# Biaxial strain in the (001) plane as a control on the minimum direct gap of CeO2 (fluorite)

Using LDA in GPAW, we searched for the biaxial strain in the (001) plane giving a minimum direct gap of 1.792 eV for CeO2 (fluorite), to within 0.008 eV. All structures had first been relaxed with r2SCAN. Only the settings 0, +0.75, +1.5 and +2.25 % were accessible to the calculations.

At 0 %, the first result was 1.958 eV.

Because the first run, at an extreme setting, already gave a value that was too high, the search could only move in one direction. +0.75 % came next and gave 1.909 eV.

Following a straight line through the previous two runs to about +2.54 %, we ran at the nearest setting, +2.25 %, and obtained 1.794 eV.

That result lay close enough to the target of 1.792 eV, so no further runs were made.

The runs described above are summarised below in chronological order.

\begin{tabular}{lr}
\hline
strain (\%) & minimum direct gap (eV) \\
\hline
0 & 1.958 \\
0.75 & 1.909 \\
2.25 & 1.794 \\
\hline
\end{tabular}